Calculations with HSE06 in VASP 6.6.1 are made one candidate at a time, to find which of 8 crystals of space group P-4m2 has an elastic constant C13 of 117.4 GPa, within 3.0 GPa. As a starting point, here is the mean nearest-neighbour distance of each candidate from earlier calculations.

```
candidate,mean nearest-neighbour distance (Å)
MgCdSe2,2.60
MgCdS2,2.48
B2AsP,1.99
B2AsN,1.77
B2SbAs,2.16
MgCdTe2,2.81
B2PN,1.73
AlAgTe2,2.68
```

A useful pattern holds for crystals of space group P-4m2 in earlier results: a larger mean nearest-neighbour distance mostly comes with a lower elastic constant C13. Starting with B2SbAs, the calculation gives 66.6 GPa. Since the value is below the target, B2PN follows, its mean nearest-neighbour distance of 1.73 Å being smaller. It returns 117.9 GPa. This is the crystal the search was looking for, found after two runs.